We determine the biaxial strain in the (100) plane at which ZrTiPb2O6 (Pmm2) attains an in-plane stress of 1.66 GPa to within 0.20 GPa, using PBEsol in Quantum ESPRESSO 7.5. Calculations are available only at -1, -0.5, +0.5 and +1 %.

A first calculation at -0.5 % returns -0.99 GPa. +0.5 % is chosen next because the value is too low and more stretching needs more tensile stress. This run gives 0.95 GPa. Linear estimation from the two latest runs gives about +0.87 %. The nearest available setting is +1 %, which returns 1.80 GPa. No further adjustment is required, as this result meets the tolerance.

The table below summarizes every run in chronological order.

```
strain (%)  in-plane stress (GPa)
-0.5                        -0.99
0.5                          0.95
1                            1.80
```